So here's the problem: of 15 films with (11-20) faces, which one has an electron affinity of 4.1 eV, to within 0.1 eV? We'll compute the electron affinity one candidate at a time, with WC in SIESTA. The structures weren't relaxed again. They had been relaxed with r2SCAN before.

So before starting, here is the band gap of each candidate, as found in earlier calculations.

```
candidate          crystal structure    film  band gap (eV)
ZnIn4P4S(11-20)                  R3m   8.2 Å          1.403
SiC2(11-20)                     P3m1   5.9 Å          0.377
In5Sb2AsP2(11-20)                R3m   8.7 Å          0.961
GaAlN2(11-20)                   P3m1   7.9 Å          2.170
AlInO3(11-20)                    R3c   5.2 Å          1.643
Ga2In3As5(11-20)                 R3m   4.2 Å          1.660
GaInO3(11-20)                    R3c  10.5 Å          1.364
TiSiC2(11-20)                   P3m1   8.1 Å          0.966
BaS(11-20)                 NiAs type   8.7 Å          1.990
In2AsP(11-20)                    R3m   4.2 Å          1.769
In5As4P(11-20)                   R3m   8.6 Å          1.018
Al3AsPN(11-20)                  P3m1   5.5 Å          0.615
AlGa2As3(11-20)                 P3m1   6.0 Å          0.318
K4HgP2(11-20)                   R-3m   5.6 Å          1.074
Al2GaSb3(11-20)                 P3m1   8.7 Å          0.750
```

Earlier results for films with (11-20) faces show that those with a larger band gap mostly have a smaller electron affinity. That gives us a way to choose the next candidate.

First we calculate Ga2In3As5(11-20). The result is 3.5 eV.

The value is below the target, so we move to GaInO3(11-20), with its smaller band gap of 1.364 eV. It gives 5.6 eV.

If we draw a straight line through the last two points, the target sits at a band gap near 1.575 eV. The closest remaining candidate is AlInO3(11-20), at 1.643 eV, which gives 4.8 eV.

Think of it as an interval on the number line, from 1.643 eV to 1.660 eV. That's where the band gap ought to be, given the results and the rule behind the search. Every untried candidate lies outside it. The nearest point we actually reached is Ga2In3As5(11-20), at 3.5 eV, so the search ends there.